### A search over crystals that contain calcium for a target maximum atomic spin moment

The search runs over 14 crystals that contain calcium. The target maximum atomic spin moment is 3.1 μB, within 0.1 μB. One candidate at a time gets a PBE calculation in GPAW 26.7.0. The atoms were not relaxed in these runs. That step had been done before, with PBEsol. From earlier calculations, we already know the density of states near the Fermi level of each candidate. Here they are.

| candidate | structure | DOS within 0.2 eV of the Fermi level (states/eV per atom) |
|---|---|---|
| CaMnFeAs2 | I-4m2 | 0.65 |
| CaMnFeBi2 | I-4m2 | 0.76 |
| SrCaMn2O5 | Pmmm | 0.12 |
| CaMn2S3 | P-3m1 | 0.35 |
| Ca2FeNiO6 | P4/mmm | 0.44 |
| CaHfMn4Si4 | C2/m | 0.51 |
| CaZrMn4Si4 | C2/m | 0.54 |
| Ba2CaOsO6 | Fm-3m | 0.48 |
| CaFe2Sb2 | I4/mmm | 0.96 |
| CaCoNiAs2 | I-4m2 | 0.74 |
| CaCoNiP2 | I-4m2 | 0.69 |
| CaZrRu2O6 | R32 | 0.61 |
| SrCaRu2O6 | I-42m | 0.52 |
| CaFePb2O4 | Pmmm | 0.26 |

Here is a rule of thumb for crystals that contain calcium. When the density of states near the Fermi level is higher, the maximum atomic spin moment is mostly smaller. Earlier results support this, and we use it to choose.

1. The search begins with CaFePb2O4. Its maximum atomic spin moment is 2.9 μB.
2. Too low. We move to SrCaMn2O5, whose density of states near the Fermi level is lower at 0.12 states/eV per atom. That gives 3.1 μB.

This is close enough to 3.1 μB. So this crystal is the one we wanted.